The aim is a volume per atom of 12.02 Å³ for GaInO3 (Cm), within 0.02 Å³. The biaxial strain in the (010) plane required is searched for with PET-MAD-S 1.6 in UPET 0.3.1. No settings other than -2.4, -1.6, -0.8 and 0 % were considered in the runs.

Starting at 0 %, a value of 12.14 Å³ is obtained.
So far the value is too high. −1.6 % is tried next, since stretching a crystal usually gives it more volume. It gives 11.89 Å³.
A linear estimate from the last two runs places the target at about −0.77 %, so the nearest available setting, −0.8 %, is used. It gives 12.01 Å³.
The target of 12.02 Å³ is met within the tolerance, and the search is stopped.